Which of 8 crystals of space group I-42m that contain phosphorus has an entropy at 298 K of 38 J/(K·mol of atoms), within 1 J/(K·mol of atoms)? The entropy at 298 K is calculated for one candidate at a time with PBEsol in VASP. For all candidates, the mean atomic mass is available before the search begins. The values are as follows.

```json
[
  {"candidate": "In4SbP3", "mean atomic mass (u)": 84.2},
  {"candidate": "In4BiP3", "mean atomic mass (u)": 95.1},
  {"candidate": "AlIn3P4", "mean atomic mass (u)": 61.9},
  {"candidate": "Ga3InP4", "mean atomic mass (u)": 56.0},
  {"candidate": "AlGa2InP4", "mean atomic mass (u)": 50.6},
  {"candidate": "In4AsP3", "mean atomic mass (u)": 78.4},
  {"candidate": "InB3P4", "mean atomic mass (u)": 33.9},
  {"candidate": "Al3InP4", "mean atomic mass (u)": 40.0}
]
```

For crystals of space group I-42m that contain phosphorus, earlier results indicate that the entropy at 298 K is mostly higher where the mean atomic mass is higher. The search uses this to decide which candidate to try.

The first candidate is In4SbP3, with a calculated entropy at 298 K of 36 J/(K·mol of atoms). Since the value is too low, a candidate with a higher mean atomic mass is chosen next. This is In4BiP3, whose mean atomic mass is 95.1 u, and its result is 37 J/(K·mol of atoms). With this result inside the tolerance, the crystal is identified, and the workflow stops after two runs.